**Looking through crystals that contain molybdenum for the required minimum direct gap**

Among 8 crystals that contain molybdenum, I am looking for one with a minimum direct gap of 0.725 eV, within 0.020 eV. I calculate the minimum direct gap one candidate at a time with rev-vdW-DF2 in CP2K 2026.2. I start from earlier calculations, which give the mean nearest-neighbour distance for every candidate:

| candidate | mean nearest-neighbour distance (Å) |
|---|---|
| Mo4TeSe4S3 (Pm) | 2.50 |
| W3MoO8 (P-6m2) | 2.04 |
| WMoO4 (Cm) | 2.02 |
| Mo2SeS3 (Pmn2_1) | 2.44 |
| W2Mo2SeS7 (Pm) | 2.43 |
| Mo4Te7S (Cm) | 2.67 |
| WMoO6 (Pmc2_1) | 1.78 |
| WMoS4 (P-6m2) | 2.41 |

For crystals that contain molybdenum, the minimum direct gap is mostly smaller where the mean nearest-neighbour distance is larger, according to earlier results. This guided my choice. Starting with WMoO6, I get 2.169 eV for the minimum direct gap. Above target, so the next candidate is Mo4Te7S, with a larger mean nearest-neighbour distance of 2.67 Å. It gives 0.713 eV. I therefore ended the search here, since this is the crystal I set out to find.